## Matching a wanted shear modulus within crystals with the cubic perovskite structure

Which of 12 crystals with the cubic perovskite structure has a shear modulus of 69.29 GPa, within 5.00 GPa? I worked through them one at a time with r2SCAN calculations in VASP 6.6.1.

I collected the formation energy of the candidates from earlier calculations in this table:

```
candidate  formation energy (eV/atom)
GdGaO3                        −2.7834
BaWO3                         −2.5921
SrTiO3                        −3.4987
TiGeO3                        −2.1455
SrPbO3                        −1.8425
BaRuO3                        −2.0602
CsPbBr3                       −1.5918
CaSiO3                        −3.1152
CsGaCl3                       −1.5762
SrWO3                         −2.5780
BaSiO3                        −2.7656
CaWO3                         −2.4700
```

I chose the next candidate using a trend from earlier results: for crystals with the cubic perovskite structure, a higher formation energy mostly means a lower shear modulus.

I began with BaWO3. Its shear modulus comes out at 99.95 GPa.

Since the value is too high, the next choice is TiGeO3, whose formation energy is higher at −2.1455 eV/atom. The result is 92.31 GPa.

This is too high, so a crystal with a higher formation energy is next: SrPbO3, with −1.8425 eV/atom. It gives 67.94 GPa.

So this is the crystal I was looking for.